Using r2SCAN in VASP, I calculate the minimum direct gap of one candidate at a time, looking among 13 crystals of space group I4/mmm for a value of 0.73 eV within 0.10 eV. Known mean nearest-neighbour distances from earlier calculations, one per candidate:

```
candidate   mean nearest-neighbour distance (Å)
MgPb2Te2Se                                2.867
K2MgF4                                    2.166
Ca4Bi2O                                   2.714
Al2GaN3                                   2.020
MgPb2SeS2                                 2.711
Ag5I4F                                    2.667
Sr2HfSe4                                  2.713
BaMg2Sb2                                  3.056
MgPb2TeSe2                                2.920
Ca2ZnAs2                                  2.547
Sc2SeO2                                   2.289
SnO2                                      1.917
Pb5SeS4                                   2.970
```

I rely on a trend from earlier results for crystals of space group I4/mmm: those whose mean nearest-neighbour distance is larger mostly have a minimum direct gap that is smaller.

1. Starting with Ca4Bi2O, I obtain 1.49 eV.
2. The result is above the target. Next is MgPb2Te2Se, whose mean nearest-neighbour distance is larger at 2.867 Å. It gives 1.41 eV.
3. Too high. I pick Pb5SeS4, with a larger mean nearest-neighbour distance of 2.970 Å, and get 0.62 eV.
4. A linear estimate places the target at about 2.956 Å in mean nearest-neighbour distance. Among the remaining crystals, MgPb2TeSe2 (2.920 Å) is nearest. Its result is 1.39 eV.

Search ended without a match. The results and the guiding rule point to a mean nearest-neighbour distance between 2.920 Å and 2.970 Å, but none of the remaining candidates falls in that interval. Closest result: Pb5SeS4, with 0.62 eV.